We want to find the strain along [1-100] under uniaxial stress at which Si4SnC5 (P3m1) has a volume per atom of 11.297 Å³, give or take 0.020 Å³. To find it, we run PET-MAD-S 1.6 calculations in UPET. The available settings are limited to -3, -2, -1 and 0 %.

The first run, at 0 %, gives 11.484 Å³. Our current value is too high, and stretching a crystal usually gives it more volume. The search therefore moves to -1 %, which gives 11.412 Å³. A straight line through the last two runs reaches the target at about -2.6 %. The nearest setting available is -3 %, which gives 11.261 Å³. Since the runs at -3 % and -1 % bracket the target, the next run is at -2 %, in between. The result is 11.336 Å³. No setting reaches the target. The settings -3 % and -2 % are neighbours, and the target of 11.297 Å³ lies between their results, but neither result is within the tolerance. The closer one is -3 %, with 11.261 Å³. A straight line between the two results would reach the target at about -2.5 %.

The following table gathers every run described so far, listed in the order they were made.

```
strain (%),volume per atom (Å³)
0,11.484
-1,11.412
-3,11.261
-2,11.336
```